The question is which of 9 mercury-doped crystals has a maximum gap near the Fermi level within 0.070 eV of 1.103 eV. Calculations with PBEsol in Quantum ESPRESSO are made for one candidate after another. The table below lists the change in volume per atom for each candidate. The values come from earlier calculations.

```
candidate	crystal structure	defect	change in volume (%)
Al2GaInAs3P	Amm2	Hg-doped, cell of 32 atoms	1.0
AlInP2	R3m	Hg-doped, cell of 28 atoms	-0.4
ScAl2InS6	R3	Hg-doped, cell of 40 atoms	1.8
AlGaIn3P5	R3m	Hg-doped, cell of 40 atoms	0.7
AlBP2	P-4m2	Hg-doped, cell of 32 atoms	0.5
NaLaO2	R-3m	Hg-doped, cell of 28 atoms	1.3
Al2GaSb3	P3m1	Hg-doped, cell of 36 atoms	0.7
Li2O	antifluorite	Hg-doped, cell of 48 atoms	6.4
TiInF4	P-43m	Hg-doped, cell of 24 atoms	8.1
```

The choice of candidates rests on earlier results for mercury-doped crystals. In these, the maximum gap near the Fermi level is mostly larger where the change in volume per atom is larger.

The first candidate, Hg-doped ScAl2InS6, gives 1.786 eV. The result is above the target. The next candidate, Hg-doped AlInP2, has a smaller change in volume per atom of -0.4 % and gives 1.100 eV. The target was 1.103 eV, and this result lies within the tolerance. This crystal is therefore the one that was sought.